The question was which of 13 films with (11-20) faces had an ionisation energy of 5.279 eV, within 0.100 eV. It was answered by HSE06 calculations in the unnamed code, one candidate after another.

Values of the band gap were available from earlier calculations for all candidates. They are collected in the table below.

```
candidate           crystal structure    film  band gap (eV)
GaCdSbSe(11-20)                   R3m  19.4 Å            1.3
SnPb3O6(11-20)                    R-3   5.9 Å            2.6
La2MgMnO6(11-20)                  R-3   5.5 Å            3.0
Sr2ScBiO6(11-20)                  R-3   5.8 Å            3.0
ZnSe(11-20)                       R3m   8.0 Å            3.0
Zn2Cd3Te3S2(11-20)                R3m   8.5 Å            2.4
SrMg2As2(11-20)                 P-3m1  13.2 Å            1.9
In4AsP3(11-20)                   P3m1   6.3 Å            1.8
ZnAl4As4Se(11-20)                 R3m   4.0 Å            2.7
ZrGe2O6(11-20)                  P-31m   9.8 Å            5.4
ScInSe2(11-20)                    R3m   7.6 Å            1.3
MgTiO3(11-20)                     R3c   7.6 Å            4.8
Zn2BeTeSe2(11-20)                P3m1   9.9 Å            2.9
```

The choice of the next candidate was guided by earlier results for films with (11-20) faces: in these, a larger band gap was mostly found together with a higher ionisation energy.

1. Zn2Cd3Te3S2(11-20) was taken as the first candidate. Its ionisation energy was 5.957 eV.
2. Since the value was too high, In4AsP3(11-20) was calculated next, as its band gap of 1.8 eV was smaller. The result was 5.814 eV.
3. The result was above the target, and the next candidate was chosen with a smaller band gap. This was GaCdSbSe(11-20) (1.3 eV), which gave 5.281 eV.

The search ended here, since this crystal was the one being looked for.